We want to find the strain along the line at right angles to a shortest lattice vector under uniaxial stress at which GeSb2S4 (single layer) has a film height of 10.149 Å, give or take 0.010 Å. To find it, we run rev-vdW-DF2 calculations in VASP. The available settings are limited to -2.4, -1.2, 0, +1.2 and +2.4 %.

Starting at 0 %, the result is 10.063 Å. The result falls short of the target, but one point alone gives no direction. A second run at −1.2 % yields 10.113 Å. The last two runs, joined by a straight line, put the target at roughly −2.1 %. At −2.4 %, the closest setting to that, the result is 10.152 Å. The result is close enough to the target, so we are done after three runs.